This search aims to find which of 11 films with (10-10) faces that contain sulfur reaches an electron affinity of 3.36 eV, to within 0.08 eV. The calculations use HSE06@PBE in GPAW 26.7.0, one crystal after another. Before these calculations, the crystal structures had been relaxed with a different method, r2SCAN. For every candidate, the band gap is known from previous calculations, as the following table shows.

| candidate | crystal structure | film | band gap (eV) |
|---|---|---|---|
| KBiS2(10-10) | R-3m | 7.2 Å | 1.054 |
| Mg2SnS3(10-10) | P-3m1 | 6.6 Å | 2.969 |
| Mg3Se2S(10-10) | P-3m1 | 13.1 Å | 1.759 |
| CdS(10-10) | NiAs type | 9.9 Å | 1.351 |
| ZnS(10-10) | wurtzite | 9.8 Å | 3.464 |
| MgS(10-10) | wurtzite | 3.5 Å | 4.652 |
| BeS(10-10) | wurtzite | 14.8 Å | 4.559 |
| ZnPbSeS(10-10) | P6_3mc | 10.2 Å | 1.878 |
| MgCd5SeS5(10-10) | P31m | 12.4 Å | 2.689 |
| Cd2SeS(10-10) | P6_3mc | 11.0 Å | 1.650 |
| CdPbSeS(10-10) | P6_3mc | 3.6 Å | 2.088 |

The choice is guided by a trend seen in earlier results for films with (10-10) faces that contain sulfur: those with a larger band gap mostly have a smaller electron affinity.

1. The search starts with MgCd5SeS5(10-10), which gives 4.05 eV.
2. Since the value is above the target, the search moves to a crystal with a larger band gap, namely BeS(10-10) (4.559 eV), which gives 2.43 eV.
3. A linear estimate places the target at a band gap of around 3.485 eV, so the next candidate is ZnS(10-10), whose band gap is 3.464 eV. It gives 3.33 eV.

That is within the tolerance, so this crystal is the one the search was looking for, found after three runs.